The question is which of 12 films with (100) faces has an electron affinity of 1.124 eV, to within 0.200 eV. Candidates are calculated one after the other with PBE in SIESTA. The geometries used here come from an earlier relaxation with PBEsol.

For each candidate, earlier calculations provide the band gap. They are summarised below.

| candidate | crystal structure | film | band gap (eV) |
|---|---|---|---|
| AlGa2As2N(100) | Imm2 | 3.7 Å | 0.5 |
| WO3(100) | P4/ncc | 13.2 Å | 1.0 |
| LiGaSeS(100) | Pmn2_1 | 7.8 Å | 2.3 |
| Y2O3(100) | C2/m | 18.2 Å | 3.8 |
| Ga3SbAs2(100) | Imm2 | 8.3 Å | 0.9 |
| HfSnO4(100) | Cmmm | 10.2 Å | 1.1 |
| MgSiN2(100) | Pna2_1 | 13.2 Å | 2.3 |
| AlGa4N5(100) | I-4 | 3.5 Å | 1.1 |
| CsCNO(100) | Pnma | 7.8 Å | 4.9 |
| Si2Ge3Sn(100) | I-4m2 | 8.1 Å, H-capped | 1.0 |
| Cd5TeSe2S2(100) | I-4m2 | 8.6 Å | 1.3 |
| Al3Ga2As4P(100) | I-4m2 | 8.0 Å | 1.1 |

Among films with (100) faces, a larger band gap mostly goes with a smaller value of the electron affinity, according to earlier results. The search uses this relation.

1. First, Al3Ga2As4P(100) is examined. Its electron affinity is 4.031 eV.
2. The target lies below this value. The next crystal should have a larger band gap, and Y2O3(100), at 3.8 eV, is chosen. Its result is 1.176 eV.

This crystal meets the target of 1.124 eV within the tolerance. Two runs were needed in total.